A worked search: Debye temperature across crystals that contain cadmium

We have 10 crystals that contain cadmium and want one whose Debye temperature is 167.5 K, give or take 10.0 K. The Debye temperature is calculated with SevenNet at the SevenNet-l3i5 level, one crystal at a time.

The table below lists the mean nearest-neighbour distance of each candidate, taken from earlier calculations.

| candidate | structure | mean nearest-neighbour distance (Å) |
|---|---|---|
| MnCdS2 | P-3m1 | 2.66 |
| Mg2Cd2TeS3 | Pmmm | 2.71 |
| MgZnCd2S4 | P3m1 | 2.46 |
| Cd5HgSe3S3 | P3m1 | 2.61 |
| Mg4CdO5 | I4/mmm | 2.11 |
| Cd3BN3 | P4/mmm | 1.92 |
| MgGa4CdO8 | F-43m | 2.03 |
| Cd4TeSe3 | P-43m | 2.72 |
| Al4CdSnO8 | C2/m | 1.92 |
| Sr2CdSi2O7 | P-42_1m | 1.84 |

A helpful pattern from earlier results on crystals that contain cadmium is that a larger mean nearest-neighbour distance usually comes with a lower Debye temperature. We follow it when choosing.

1. The first candidate is MnCdS2. Its Debye temperature comes out as 191.9 K.
2. Too high. Following the rule of thumb, we move to a larger mean nearest-neighbour distance and try Cd4TeSe3 (2.72 Å), which gives 164.2 K.

That is close enough to the target of 167.5 K, so the search ends with this crystal.